# A target density among crystals of space group P2_1

The question is which of 15 crystals of space group P2_1 has a density of 8.5 g/cm³, to within 0.3 g/cm³. Candidates are calculated one after the other with PBE in VASP.

The mean atomic mass is already known for every candidate. The table below lists it.

| candidate | mean atomic mass (u) |
|---|---|
| BeCd2S3 | 55.0 |
| BeH2 | 3.7 |
| Na | 23.0 |
| NaCuH3 | 17.9 |
| NiGe3 | 69.1 |
| Zn2BeTe3 | 87.1 |
| BiTe | 168.3 |
| Na3SF | 24.0 |
| CdS | 72.2 |
| Si2C | 22.7 |
| Zn3Se2S | 64.4 |
| Bi2Te2O | 137.8 |
| MgZn3Se3S | 61.2 |
| LiCl | 21.2 |
| Li | 6.9 |

Earlier results for crystals of space group P2_1 show that a higher mean atomic mass mostly goes with a higher density. This trend guides the choice of candidates.

The search starts with LiCl, which gives 1.6 g/cm³. Since the result is too low, a candidate with a higher mean atomic mass is chosen. BiTe has a mean atomic mass of 168.3 u and gives 8.3 g/cm³. It meets the target of 8.5 g/cm³ within the tolerance. The search ends after two runs.